Finding the biaxial strain in the (001) plane that gives ScAs (rock salt) a chosen basal-plane Drude plasma energy

Using PBE in VASP 6.6.1, we look for the biaxial strain in the (001) plane that brings the basal-plane Drude plasma energy of ScAs (rock salt) to 2.96 eV, within 0.03 eV. The crystal structures were relaxed beforehand with PBEsol, a different method from the one used for these calculations. Keep in mind that the settings are fixed in advance. Only -2.4, -1.2, +1.2 and +2.4 % can be used.

The first run, at +2.4 %, gives 2.84 eV.
The first run used a setting at one end of the range, and its value came out too low. Only settings on one side remain, so the next run uses -1.2 %. It gives 3.23 eV.
A straight line through the last two runs reaches the target at about +1.3 %. The nearest available setting is +1.2 %, which gives 2.96 eV.
Since this is close enough to 2.96 eV, the search is complete.